## Tuning the density of states near the Fermi level of Pd (fcc) by thickness of a film with (111) faces

Pd (fcc): vary thickness of a film with (111) faces until the density of states near the Fermi level is 2.219 states/eV per atom (tolerance 0.001 states/eV per atom). Calculated with PBEsol using Quantum ESPRESSO 7.5. Runs are available only at 6.7, 9, 11.2 and 13.4 Å.

Run 1, at 6.7 Å: 2.423 states/eV per atom. Result of the first run is above the target. That run already sat at the limit of the range, so the search can only move one way. 11.2 Å gives 2.216 states/eV per atom. Bracketed by 6.7 Å and 11.2 Å. Run at 9 Å, in between: 2.219 states/eV per atom. This is within the tolerance around the target of 2.219 states/eV per atom, so the search ends here after three runs.